For BP (zinc blende), the task is to find the share of P replaced by Sb at which the density equals 2.922 g/cm³ to within 0.200 g/cm³. The runs below are PET-MAD-S 1.6+D3(BJ) calculations done in UPET. The set of allowed settings is limited to 0, 25, 50, 75 and 100 %.

We start at 75 %. This gives 5.703 g/cm³. The result lies too high. One point alone does not show the trend, so we add a run at 25 %, which yields 4.144 g/cm³. We are closer now, but not yet there. Going further in the same direction, to 0 %, yields 3.001 g/cm³. That is close enough to 2.922 g/cm³, and no further runs are needed.

The table below lists all the runs described above, in the order in which they were carried out.

| share replaced (%) | density (g/cm³) |
|---|---|
| 75 | 5.703 |
| 25 | 4.144 |
| 0 | 3.001 |